Aim: find which of 12 crystals of two elements has a shear modulus of 114 GPa, within 4 GPa. The shear modulus is calculated with MACE-MPA-0 in MACE, one candidate at a time. Known values of mean nearest-neighbour distance from earlier calculations are given in the table for each candidate.

\begin{tabular}{lrr}
\hline
candidate & structure & mean nearest-neighbour distance (Å) \\
\hline
Co6Ir & C2/m & 2.4837 \\
Rh2Ru & Immm & 2.6793 \\
Mn2Fe3 & Fmmm & 2.4297 \\
Hg4Pd5 & I4/mmm & 2.8081 \\
MnNi3 & Cu3Au type & 2.5293 \\
ScBi & rock salt & 3.0109 \\
Y2O3 & Ia-3 & 2.2742 \\
InP & zinc blende & 2.5891 \\
NiO & R-3m & 2.1246 \\
TaAg & Cmmm & 2.7534 \\
Al6Co & C2/m & 2.5835 \\
Al2Ir & antifluorite & 2.5499 \\
\hline
\end{tabular}

The choice uses a trend seen before in crystals of two elements. Crystals of this kind with a larger mean nearest-neighbour distance mostly have a lower shear modulus.

First candidate: Y2O3. Its shear modulus comes out at 63 GPa. Too low. So the next candidate has a smaller mean nearest-neighbour distance. This is NiO, at 2.1246 Å. Result: 117 GPa. This crystal meets the target. The search is complete.